The band gap of ZnHgS2 (P3m1) as a function of biaxial strain in the (10-10) plane: work so far

We want to find the biaxial strain in the (10-10) plane at which the band gap of ZnHgS2 (P3m1) comes to 1.464 eV, to within 0.004 eV, using HSE06@PBE calculations in GPAW 26.7.0. We did not relax the structures with the same method. They had been relaxed with PBEsol before these calculations. We can run the calculation at -1, -0.5, 0, +0.5 and +1 %, but not at settings between these values.

The first run, at 0 %, gives 1.454 eV.
This is too low. A single run says nothing about which way the value moves, so we tried +1 % as well and got 1.365 eV.
The last step went the wrong way, so the next run is at −0.5 %, on the other side. It gives 1.465 eV.
The run at −0.5 %, giving 1.465 eV, meets the target of 1.464 eV. It took three runs.
If we interpolate between the runs, the setting for exactly 1.464 eV comes out near −0.455 %.